Screening sheets that contain titanium by work function

Which of 12 sheets that contain titanium has a work function of 5.463 eV, within 0.030 eV? We calculate the work function with PBE in SIESTA, one candidate at a time. Earlier calculations give the mean nearest-neighbour distance of each candidate:

```
candidate	mean nearest-neighbour distance (Å)
TiMo2S6	2.4142
HfTiTe2Se2	2.7014
ZrTiTe2Se2	2.6992
Ti3Se5S	2.5288
TiMo2Se6	2.5564
TiTe2	2.8050
TiWTe4	2.7831
TiBr3	2.5646
ZrTiSe4	2.6237
ZrTiTe4	2.8388
TiMo2Te6	2.7485
Ti4SeS7	2.4421
```

Earlier results for sheets that contain titanium show a trend: as the mean nearest-neighbour distance grows, the work function mostly falls. This trend steers the choice of the next candidate. For TiMo2S6, the first candidate, the calculation gives 5.772 eV. The result exceeds the target. We move to a larger mean nearest-neighbour distance and pick Ti3Se5S (2.5288 Å), which gives 5.475 eV. The result matches the target of 5.463 eV within the tolerance. This is the crystal the search looks for.